**Selecting from crystals that contain nitrogen by band gap**

This section identifies which of 9 crystals that contain nitrogen has a band gap of 1.17 eV, within 0.10 eV. We calculated candidates one by one with r2SCAN in the unnamed plane-wave code.

For each candidate, the mean nearest-neighbour distance is known from earlier calculations, as shown in the following table.

| candidate | structure | mean nearest-neighbour distance (Å) |
|---|---|---|
| ZnSnN2 | Pna2_1 | 2.050 |
| NbMo2CN2 | P3m1 | 2.178 |
| Sc3N2 | R-3m | 2.204 |
| Sc3AlInN5 | R3m | 2.206 |
| Mg2AsN3 | Cmc2_1 | 1.875 |
| WMoN2 | P-6m2 | 2.166 |
| AgCSN | R3m | 1.544 |
| TaMo2N3 | R32 | 2.188 |
| Hf3Mo3C2N4 | P-3m1 | 2.242 |

We guided the choice by a trend seen in earlier results for crystals that contain nitrogen. Those with a larger mean nearest-neighbour distance mostly show a smaller band gap.

Hf3Mo3C2N4 was calculated first. It gives 0.00 eV. To raise the result, we chose ZnSnN2, whose mean nearest-neighbour distance is smaller (2.050 Å). This gives 0.53 eV. A straight line through the last two results points to a mean nearest-neighbour distance near 1.818 Å. The nearest candidate left is Mg2AsN3 (1.875 Å), and it gives 3.26 eV. The search ended without a match. From the results so far and the search rule, the wanted crystal should have a mean nearest-neighbour distance between 1.875 Å and 2.050 Å. None of the untried candidates lies in this range. The closest result was that of ZnSnN2, with 0.53 eV.